Among 10 crystals that contain indium, one is sought whose effective electron mass equals 0.260 mₑ to within 0.020 mₑ. Candidates are calculated in turn with PW91, using FLEUR. All structures used here were first relaxed with PBEsol. Earlier calculations provide the band gap for every candidate. These values are given in the following table.

<table>
<tr><th>candidate</th><th>structure</th><th>band gap (eV)</th></tr>
<tr><td>Sc2AlInN4</td><td>P2/m</td><td>1.44</td></tr>
<tr><td>NaInSe2</td><td>R-3m</td><td>1.07</td></tr>
<tr><td>InAlN2</td><td>P3m1</td><td>1.00</td></tr>
<tr><td>Sc3In2N5</td><td>I4/mmm</td><td>0.32</td></tr>
<tr><td>Y3Sc2InN6</td><td>P2/m</td><td>0.57</td></tr>
<tr><td>GaInN2</td><td>P3m1</td><td>0.36</td></tr>
<tr><td>Sc2Al2InN5</td><td>Immm</td><td>1.44</td></tr>
<tr><td>Li2GaInO4</td><td>P2/m</td><td>2.91</td></tr>
<tr><td>InP</td><td>zinc blende</td><td>0.61</td></tr>
<tr><td>GaInAg2O4</td><td>P2/m</td><td>0.40</td></tr>
</table>

For crystals that contain indium, previous results indicate that the effective electron mass is mostly larger where the band gap is larger. The choice of the next candidate is based on this trend.

1. The first candidate is GaInAg2O4, for which the effective electron mass comes out as 0.310 mₑ.
2. This is too high, so a crystal with a smaller band gap is taken next: Sc3In2N5, whose band gap is 0.32 eV. It gives 0.261 mₑ.

This crystal is the one sought, and the search concludes after two runs.